**Search among crystals of three elements for a set band gap**

Goal: among 11 crystals of three elements, find one with a band gap of 4.0 eV (tolerance 0.2 eV). Each candidate is calculated separately in SIESTA at the PBE level. All calculations start from structures relaxed with r2SCAN.

For each candidate the table gives the mean atomic mass, which is known beforehand.

| candidate | mean atomic mass (u) |
|---|---|
| Nb4AsP3 (C2) | 67 |
| HfPtSi (Pnma) | 134 |
| Ta3VSi4 (Pmmm) | 88 |
| LaYO3 (P3m1) | 55 |
| PdPbS2 (Imma) | 94 |
| LuTaO4 (P2/c) | 70 |
| ZrHf3O8 (Pmm2) | 63 |
| TiTaAl2 (P4/mmm) | 71 |
| LuNbO4 (Cmmm) | 55 |
| CsTaS3 (P6_3mc) | 82 |
| Hg3Sb2P4 (P-43m) | 108 |

Choice of candidate uses a trend from earlier results: among crystals of three elements, those with a higher mean atomic mass mostly have a smaller band gap. Run 1 is Hg3Sb2P4. Result: 0.0 eV. To bring the value up, LaYO3 is chosen (mean atomic mass 55 u, lower). Result: 4.0 eV. Match found. The search ends with this crystal.